Question: which of 10 crystals of space group Ibam that contain carbon reaches a formation energy of -0.32 eV/atom, within 0.01 eV/atom? I compute candidates one by one using PBE in VASP.

Known volumes per atom from earlier calculations, one per candidate:

| candidate | volume per atom (Å³) |
|---|---|
| Tm2FeC4 | 12.45 |
| Sm2NiB2C2 | 14.71 |
| Y2MnB2C2 | 14.47 |
| Y2MnC4 | 13.08 |
| Y2CoC4 | 12.97 |
| Er2FeC4 | 12.60 |
| Sm2NiC4 | 13.91 |
| Lu2CoC4 | 12.15 |
| Tm2MnC4 | 12.55 |
| Er2CoC4 | 12.61 |

Among crystals of space group Ibam that contain carbon, a larger volume per atom has mostly gone with a higher formation energy in earlier results. This guides which candidate I try next.

1. I start with Sm2NiC4, which gives -0.20 eV/atom.
2. Too high. I pick Tm2FeC4, with a smaller volume per atom of 12.45 Å³, and get -0.32 eV/atom.

It matches the target of -0.32 eV/atom, and I stop after two runs.